For Al4GaSb5 (Imm2), the biaxial strain in the (010) plane is sought at which the volume per atom equals 28.16 Å³ within a tolerance of 0.04 Å³. The calculations are done with PET-OMAD-S in UPET. A run may be performed at each of the settings -2.25, -1.5, -0.75 and 0 %, but at no other setting.

Starting at 0 %, the calculation gives 29.02 Å³. It is known that stretching a crystal usually gives it more volume. As the value so far is too high, the next setting lies on the side this indicates, and the run at −0.75 % gives 28.71 Å³.

The straight line through the two most recent results meets the target at roughly −2.08 %. At −2.25 %, the nearest setting available, the result is 28.14 Å³. The result agrees with the target of 28.16 Å³ within the tolerance, so the search is complete after three runs.